We looked among 11 crystals of three elements for one whose minimum direct gap came to 2.7 eV, within 0.1 eV, calculating one candidate after another with mBJ in VASP 6.6.1. Before these calculations, the crystal structures had been relaxed with rev-vdW-DF2.

Each candidate's mean atomic mass was already available and is listed below.

```
candidate  structure  mean atomic mass (u)
Zn3CO            R32                    45
CdSnO2        P4/nmm                    66
MgSnO2        P4/nmm                    44
Sn4SeS3         Imm2                    81
Ge3SO6        P2_1/m                    35
Pb3SO6        P2_1/m                    75
AlBN2           Pmm2                    16
Ge2TeS           R3m                    76
GeSnO2        Cmc2_1                    56
CdSnO2        P2_1/m                    66
AlBN2           C2/m                    16
```

This rule held for crystals of three elements in earlier results: those with a higher mean atomic mass mostly had a smaller minimum direct gap. It shaped the order of the search.

The search began with Ge2TeS, which gave 0.8 eV.

With the result too low, the next pick was MgSnO2, whose mean atomic mass was lower at 44 u. It gave 2.8 eV.

With that result, the search had found its crystal after two runs.